We searched for the thickness of a film with (110) faces that brings the electron affinity of InP (zinc blende) to 3.898 eV within 0.030 eV, using HSE06@PBE in GPAW 26.7.0. Structures were relaxed beforehand with PBEsol. No setting other than 4.2, 8.3, 12.5 and 16.6 Å can be run.

Starting at 4.2 Å, we obtain 3.389 eV.

Since the first run was already at an end of the range and came out too low, all remaining settings lie on one side. 12.5 Å is next and gives 3.826 eV.

Continuing in the same direction to 16.6 Å gives 3.909 eV, since the last step was not enough.

With 3.909 eV at 16.6 Å, the target of 3.898 eV is met after three runs.

Every run, listed in the order it was made:

| thickness (Å) | electron affinity (eV) |
|---|---|
| 4.2 | 3.389 |
| 12.5 | 3.826 |
| 16.6 | 3.909 |